Question: which of the 11 crystals with the Heusler structure reaches a bulk modulus of 64.9 GPa, within 8.0 GPa? It is answered by calculating one candidate at a time with PBE in VASP 6.6.1.

Given data: the volume per atom of every candidate, taken from earlier calculations.

| candidate | volume per atom (Å³) |
|---|---|
| Al2AgPd | 15.4 |
| Mg2MnIn | 20.1 |
| FeCo2Si | 11.1 |
| PrMg2Cd | 24.6 |
| MnInNi2 | 13.9 |
| TiNbMo2 | 16.3 |
| AlRu2Mo | 14.3 |
| LiIn2Pd | 18.3 |
| Ta2VOs | 15.9 |
| LiCd2Ru | 17.1 |
| CuRh2Sn | 15.0 |

Guide for the choice: in earlier results for crystals with the Heusler structure, the bulk modulus is mostly lower where the volume per atom is larger. For Al2AgPd, the first candidate, the calculation gives 126.6 GPa. To bring the value down, LiIn2Pd is taken next, since its volume per atom is larger (18.3 Å³). The result is 67.3 GPa. Here the crystal meets the target of 64.9 GPa, and no further candidates need checking.